### A crystal with the wanted shear modulus, picked from crystals of the Cu3Au type

This search goes through 12 crystals of the Cu3Au type looking for a shear modulus of 47.11 GPa (tolerance 4.00 GPa). Each candidate is calculated on its own, using MACE-MPA-0 in MACE.

Below is the volume per atom per candidate, as found in earlier calculations.

```
candidate	volume per atom (Å³)
Cd3Pd	19.3
VRu3	13.8
Ni3Si	10.8
LaSn3	27.7
Co3Au	12.7
Zr3Al	21.0
ZrIr3	15.9
NaPb3	29.8
Ag3Ru	17.1
FeNi3	11.2
Fe3As	12.1
NiMo3	14.4
```

Among crystals of the Cu3Au type, a larger volume per atom mostly goes with a lower shear modulus in earlier results. We use that to guide the choice.

Starting with LaSn3: 22.67 GPa. That falls short. Trying a smaller volume per atom with Zr3Al (21.0 Å³) gives 48.51 GPa. So this crystal is the one the search was after. Done after two runs.